Target: a surface energy of 2.13 J/m² for WSiGe (Pmmn), within 0.01 J/m², to be reached by adjusting the thickness of a film with (010) faces. Runs use PBEsol in GPAW 26.7.0. Runs are possible only at 4, 8, 12 and 16 Å.

At 8 Å the result is 2.18 J/m². Too high, with no direction known from one run. Second run at 4 Å: 2.13 J/m². The search ends with this run, as the result lies within the tolerance.